Among 10 crystals that contain boron, we looked for a crystal with a shear modulus of 165 GPa, within 6 GPa. Each candidate was calculated separately with PBEsol in VASP.

Earlier calculations had given the formation energy for every candidate. The values were as follows.

| candidate | structure | formation energy (eV/atom) |
|---|---|---|
| MgScB4 | Pmmm | −0.5166 |
| TiB | Pnma | −0.8873 |
| GaB2PN2 | I-4m2 | −0.3961 |
| Ti2VB6 | R-3m | −1.0107 |
| HfB2 | P6/mmm | −1.0948 |
| ZrNb2B6 | R-3m | −0.8877 |
| LaNi2B2C | I4/mmm | −0.4743 |
| B4Sb2AsP | I-42m | 0.1608 |
| TiMo2B6 | R-3m | −0.6309 |
| Zr2HfB6 | R-3m | −1.0860 |

The choice of the next candidate followed earlier results for crystals that contain boron, in which a higher formation energy was mostly accompanied by a lower shear modulus.

The search began with TiMo2B6. Its shear modulus was calculated as 194 GPa. With the result too high, we chose LaNi2B2C, whose formation energy of −0.4743 eV/atom was higher. Its calculation gave 71 GPa. A linear estimate based on the last two results gave a formation energy of about −0.5940 eV/atom. MgScB4, with −0.5166 eV/atom, came nearest of the candidates left and gave 166 GPa. This was the crystal we had been looking for, and the search ended there.